Crystals that contain hafnium screened for a wanted formation energy

The aim was to find, among 9 crystals that contain hafnium, a crystal with a formation energy of −3.16 eV/atom within 0.10 eV/atom. Calculations used PBE in VASP, one candidate after another.

The candidates and their mean nearest-neighbour distance, taken from earlier calculations, are given below.

| candidate | structure | mean nearest-neighbour distance (Å) |
|---|---|---|
| Hf2Zn3Rh3 | P4mm | 2.7401 |
| HfCrWC3 | P3m1 | 2.1641 |
| ZrHf2C3 | P-3m1 | 2.3297 |
| HfSiO4 | I4_1/amd | 1.7203 |
| BaSrHfNbO6 | Pmmm | 2.2210 |
| HfNi | Cmcm | 2.6408 |
| HfSn3O8 | Pmm2 | 2.0434 |
| HfSi2SnSe8 | Pmmm | 2.5353 |
| HfTiPb2Se6 | Pmm2 | 2.5765 |

Among crystals that contain hafnium, a larger mean nearest-neighbour distance mostly goes with a higher formation energy, according to earlier results. This trend guided the search.

The first candidate is Hf2Zn3Rh3. Its formation energy is −0.54 eV/atom. To lower the result, we chose HfSn3O8, whose mean nearest-neighbour distance is smaller (2.0434 Å). This gives −1.99 eV/atom. The result exceeds the target. HfSiO4, with its smaller mean nearest-neighbour distance of 1.7203 Å, gives −3.20 eV/atom. The result is within the tolerance, so the search ends with this crystal after three runs.